Among 9 point defects in crystals that contain germanium, we seek one whose maximum gap near the Fermi level equals 0.468 eV within 0.020 eV. The maximum gap near the Fermi level is computed with LDA in CP2K, for a single candidate per run. Previous calculations provide the distance to the site's neighbours of all candidates, and we summarise them in the table that follows.

```
candidate   crystal structure                                             defect  mean distance to neighbours (Å)
Si3Ge2                   R-3m                          P-doped, cell of 30 atoms                           2.3744
GeO2                 P4_2/mnm                         Sn-doped, cell of 48 atoms                           1.9910
GeSn3O8                    P2                         Sb-doped, cell of 24 atoms                           2.0550
GeSb2Te2S2                R3m                         Pb-doped, cell of 28 atoms                           2.9747
Ge6Te5S                    P1                         Ga-doped, cell of 24 atoms                           2.9471
Si6Ge5C                    Cm                                              20% P                           2.2755
SiGe                   P2_1/m  6.25% Ga, −1.2% biaxial strain in the (001) plane                           2.3867
Sc2Ge2Te5               P-3m1                         As-doped, cell of 36 atoms                           2.7104
Ge4SnTe4S                 R3m                          I-doped, cell of 30 atoms                           3.0127
```

The choice is guided by earlier results for point defects in crystals that contain germanium. In those, crystals with a larger distance to the site's neighbours mostly show a smaller maximum gap near the Fermi level.

We start with Sn-doped GeO2 and obtain a maximum gap near the Fermi level of 1.856 eV.

Too high. The next candidate should have a larger distance to the site's neighbours, so we take Pb-doped GeSb2Te2S2, whose distance to the site's neighbours is 2.9747 Å. Result: 0.261 eV.

Joining the two latest results by a straight line, we expect the target near a distance to the site's neighbours of 2.8470 Å. We take Ga-doped Ge6Te5S, whose distance to the site's neighbours of 2.9471 Å is nearest, and obtain 0.261 eV.

We are below the target and go to a smaller distance to the site's neighbours: the calculation for SiGe with 6.25% Ga, with a distance to the site's neighbours of 2.3867 Å, yields 0.457 eV.

This crystal is therefore the one we were looking for, and the search ends after four runs.